Among 9 crystals that contain silicon, the aim is one with a minimum direct gap of 5.84 eV, give or take 0.20 eV. The minimum direct gap is calculated with WC in Quantum ESPRESSO for one candidate after another. Before these calculations, the crystal structures had been relaxed with LDA.

The mean atomic mass of every candidate is already known and is listed below.

```
candidate	mean atomic mass (u)
Ga2Cd3SiO8 (Cm)	45.20
Hf2TiSiO8 (I-4m2)	46.74
Si4GeSn5 (Imm2)	77.85
SiO2 (Cc)	20.03
Si2GeO6 (C222)	24.98
Si7Ge (R3m)	33.65
TiSi4C5 (R3m)	22.03
ZnSiN2 (R3m)	30.37
Si3N4 (P31c)	20.04
```

For crystals that contain silicon, earlier calculations suggest that the minimum direct gap is mostly smaller when the mean atomic mass is higher. The choice of candidates follows that trend. Starting with Si4GeSn5, the calculation gives 0.55 eV. Since the value is below the target, ZnSiN2 follows, its mean atomic mass of 30.37 u being lower. It returns 0.79 eV. To bring the value up, a crystal with a lower mean atomic mass is chosen: SiO2, at 20.03 u. It gives 5.82 eV. This crystal fits, and the search ends here.